Goal: among 15 crystals of space group Cmmm, find one whose longitudinal speed of sound is 4.878 km/s within 0.100 km/s. Method: PET-OMat-S calculations in UPET 0.3.1, one candidate after another. The following table gives the volume per atom of the candidates, taken from earlier calculations.

| candidate | volume per atom (Å³) |
|---|---|
| HfTi2N | 14.9 |
| ScTaIn2 | 20.8 |
| ZrHf2VN4 | 11.2 |
| CaAg2Pt3 | 19.7 |
| VGeO4 | 10.0 |
| Hf4CN | 15.9 |
| NiIr2RuSi8 | 15.0 |
| Zr2HfN3 | 12.0 |
| Al3PtRu2 | 13.8 |
| Al3Sn | 19.8 |
| Al3Ga | 16.9 |
| CaZn4Pd | 17.8 |
| Co2WMo | 13.0 |
| VPbO4 | 12.4 |
| AlNiCu2 | 12.1 |

To decide which candidate to try, we use what is known about crystals of space group Cmmm. Earlier results show that those with a larger volume per atom mostly have a lower longitudinal speed of sound.

1. The first candidate is Al3Sn. Its longitudinal speed of sound comes out as 4.623 km/s.
2. The result is below the target. The next choice is a crystal with a smaller volume per atom: CaZn4Pd, at 17.8 Å³. It gives 4.301 km/s.
3. For CaZn4Pd, the value went the wrong way, contrary to the rule of thumb. This shows that the volume per atom is not the only factor. We continue. To raise the result, we choose a smaller volume per atom. The candidate Hf4CN (15.9 Å³) gives 4.885 km/s.

This crystal meets the target of 4.878 km/s within the tolerance. The search ends here, after three runs.